Selection by lattice parameter a within a set of crystals of the CsCl type that contain nickel

We look for a crystal among 8 crystals of the CsCl type that contain nickel whose lattice parameter a is 2.5800 Å, to within 0.0070 Å. Each candidate is calculated in turn, using AM05 in VASP.

Below, the candidates are listed with their known mean atomic mass.

| candidate | mean atomic mass (u) |
|---|---|
| ZrNi | 75.0 |
| NiCu | 61.1 |
| GaNi | 64.2 |
| MnNi | 56.8 |
| AlNi | 42.8 |
| BeNi | 33.9 |
| TiNi | 53.3 |
| FeNi | 57.3 |

Earlier results indicate a rule for crystals of the CsCl type that contain nickel. Those with a higher mean atomic mass mostly show a larger lattice parameter a. The search relies on this rule. The search begins with GaNi, which gives a lattice parameter a of 2.8702 Å. The result exceeds the target. So we choose AlNi, whose mean atomic mass is lower at 42.8 u. Its result is 2.8622 Å. The target is lower than this result. A candidate with a lower mean atomic mass is therefore chosen. BeNi, at 33.9 u, gives 2.5837 Å. This crystal meets the requirement. The search ends after three runs.